## Identifying a crystal with a specified band gap among crystals that contain tantalum

The band gap of 12 crystals that contain tantalum is calculated one candidate after another with G0W0@PBE in VASP, until one is within 0.100 eV of 0.791 eV. Before the calculations, the structures were relaxed using r2SCAN. The mean atomic mass of each candidate is already known and is listed below.

| candidate | structure | mean atomic mass (u) |
|---|---|---|
| Rb2TaNbO6 | Pmm2 | 54.1 |
| Ta2MoO8 | Cmm2 | 53.3 |
| Ta2O5 | Cmmm | 63.1 |
| TaAl3 | I4/mmm | 65.5 |
| YTaO4 | P2/c | 55.6 |
| CaTaNO2 | P4/mmm | 53.4 |
| YTaO4 | P2_1/c | 55.6 |
| TaNb3N4 | C2 | 64.5 |
| NaTaN2 | R-3m | 58.0 |
| TaClO2 | P4/mmm | 62.1 |
| TaN | I4_1md | 97.5 |
| TaBrO2 | P4/mmm | 73.2 |

The choice was guided by earlier results for crystals that contain tantalum, in which a higher mean atomic mass mostly comes with a smaller band gap.

1. The first calculation is for TaBrO2 and gives 2.134 eV.
2. The value exceeds the target. Next is TaN, whose mean atomic mass is higher, at 97.5 u. The result is 0.776 eV.

Since the result agrees with 0.791 eV, this crystal is the one that was looked for.